To find the strain along [001] under uniaxial stress at which the density of LaAlO3 (Imma) comes to 6.42 g/cm³ within 0.01 g/cm³, we ran MACE-MPA-0+D3(BJ) calculations in MACE. Calculations could be set up at -1, 0, +1 and +2 % and at no other settings.

We started at 0 %, which gave 6.49 g/cm³. Because stretching a crystal usually lowers its density and the last result was too high, the next setting followed directly: +1 %. Its run gave 6.46 g/cm³.

Following a straight line through the last two points, the target should be reached near +2.3 %. We used +2 %, the nearest available setting, and obtained 6.42 g/cm³. This was within the tolerance, so the search ended after three runs.